## Screening crystals that contain silver for a target bulk modulus

Among 10 crystals that contain silver, we look for one with a bulk modulus within 5 GPa of 52 GPa. Calculations with PET-OMat-S in UPET 0.3.1 are run for one candidate at a time.

From earlier calculations we know the formation energy of each candidate. These values are collected below.

```
candidate	formation energy (eV/atom)
AlAgS2 (P3m1)	-0.69
TlAgTeS (P1)	-0.13
CuAg3Sn2 (Immm)	0.04
AgSn3 (I4/mmm)	0.05
Al7Ag (P-6m2)	0.02
NiCu2Ag (P-3m1)	0.13
Ag3BiS3 (R3c)	-0.15
Ag3Se2 (P-42_1m)	-0.05
CuAgRu (P3m1)	0.33
TaCo2Ag (Heusler)	0.11
```

In crystals that contain silver, as earlier results show, the bulk modulus is mostly higher where the formation energy is higher. This points to which candidate to take.

Our first choice is CuAg3Sn2, and its bulk modulus is 71 GPa. The value exceeds the target, which points to a crystal with a lower formation energy. Ag3Se2 has −0.05 eV/atom, and its calculation gives 53 GPa. Since this result lies within the tolerance, this crystal is the one sought.